At which strain along [0001] under uniaxial stress does the density of CdS (wurtzite) come to 4.893 g/cm³, within 0.004 g/cm³? This was answered with PBEsol calculations in ABINIT. Runs were possible only at -2.4, -1.2, 0, +1.2 and +2.4 %.

Run 1 was made at 0 % and gave 4.852 g/cm³. The last value came out too low. As stretching a crystal usually lowers its density, the appropriate side was clear, and -2.4 % produced 4.893 g/cm³. The result fell inside the tolerance, so no further runs were made. The search took two runs.